## Target lattice parameter b for AlMoB (Cmcm): search over share of Mo replaced by W

Goal: a lattice parameter b of 14.0109 Å for AlMoB (Cmcm), within 0.0010 Å, by varying the share of Mo replaced by W. All runs use SevenNet-0 in SevenNet. Only the settings 0, 5.56, 10 and 25 % are available for runs.

The first run, at 0 %, gives 14.0177 Å. Result of the first run, at the edge of the range: too high. The search therefore moves to the only side left and runs 5.56 %, obtaining 14.0110 Å. The tolerance is met, which completes the search after two runs.